Here is the search for a net spin moment per atom of 1.3 μB, within 0.1 μB, among 12 crystals that contain iron. Each candidate was calculated in turn with r2SCAN in VASP 6.6.1. The crystal structures were relaxed with PBEsol before these calculations. The table below collects the density of states near the Fermi level of the candidates from earlier calculations.

| candidate | DOS within 0.2 eV of the Fermi level (states/eV per atom) |
|---|---|
| Fe2Co3Ni3 (P4mm) | 0.594 |
| TaFePb2O6 (P4/mmm) | 0.097 |
| Fe3Ni4Pt (Pmmm) | 0.655 |
| SrZrFe2O6 (P4/mmm) | 0.450 |
| MnFeNi3Pd3 (P-4m2) | 0.470 |
| MnFeNi (Pmmm) | 0.993 |
| LaFe2BiO6 (R32) | 0.337 |
| Fe2Ni5Pd (Pmmm) | 0.626 |
| MnFeCoSn (F-43m) | 1.033 |
| FeNiO2 (P4/mmm) | 0.617 |
| CrFeRh4Ge2 (R-3m) | 0.697 |
| SrFeNO2 (P4/mmm) | 0.406 |

The guide here was a trend from earlier results for crystals that contain iron, in which a higher density of states near the Fermi level mostly comes with a larger net spin moment per atom.

The first candidate was TaFePb2O6, and its net spin moment per atom came out as 0.5 μB.

To bring the value up, I chose Fe2Co3Ni3, with a higher density of states near the Fermi level of 0.594 states/eV per atom, and it gave 1.6 μB.

A linear estimate from the last two results gives a density of states near the Fermi level of about 0.458 states/eV per atom. The nearest candidate still left was SrZrFe2O6 (0.450 states/eV per atom), which gave 0.6 μB.

That is too low, so the next candidate needed a higher density of states near the Fermi level: MnFeNi3Pd3, with 0.470 states/eV per atom. It gave 1.3 μB.

Since this is within the tolerance, this crystal is the answer, found after four runs.